## Lattice parameter a of Nb2PdS6 (single layer) as a function of share of S replaced by Se

The task is to locate the share of S replaced by Se for which the lattice parameter a of Nb2PdS6 (single layer) equals 3.279 Å, with a tolerance of 0.006 Å. All runs use PBE in Quantum ESPRESSO 7.5. Because the runs were restricted to 0, 16.7, 50, 83.3 and 100 %, intermediate settings are not considered here.

For the first run, at 16.7 %, the value obtained is 3.300 Å. Because the value exceeds the target and one run gives no direction, the next calculation is made at 0 %, with the result 3.280 Å. With this value inside the tolerance, no further runs are needed.